This search looks for the biaxial strain in the (11-20) plane at which the density of ZrHf5N6 (P-6m2) comes to 13.19 g/cm³, within 0.03 g/cm³. Each run uses MACE-MPA-0 in MACE. Only the values -3.6, -2.4, -1.2 and 0 % can be sampled in the calculations.

The starting point is 0 %. It gives 12.56 g/cm³.

The value so far is too low. We know that stretching a crystal usually lowers its density. The next run therefore used −1.2 %. It gave 12.76 g/cm³.

A linear estimate from the last two runs puts the target near −3.8 %. The closest setting is −3.6 %. It gives 13.18 g/cm³.

The value is within the tolerance. No further runs are needed. The search took three runs.

The table below lists all runs in the order in which they were made.

```
strain (%)  density (g/cm³)
0                     12.56
−1.2                  12.76
−3.6                  13.18
```